**Finding the pressure that gives GaCuSe2 (I-42d) a chosen lattice parameter c**

Here we search for the pressure that brings the lattice parameter c of GaCuSe2 (I-42d) to 11.2479 Å, to within 0.0100 Å. Each trial is a calculation with PBE in CP2K. Only 0, 1, 2, 3 and 4 GPa are available as settings for the runs, and any answer must be chosen from among them.

At 0 GPa, the starting point of the search, the result is 11.3058 Å. Since the result so far is too high and since pressure usually shortens the lattice parameters, the sensible next step is 1 GPa. Running it gives 11.2441 Å. That result is close enough to the target, 11.2479 Å, and the search ends after two runs. For a more precise answer, interpolation between the runs puts exactly 11.2479 Å at about 0.94 GPa.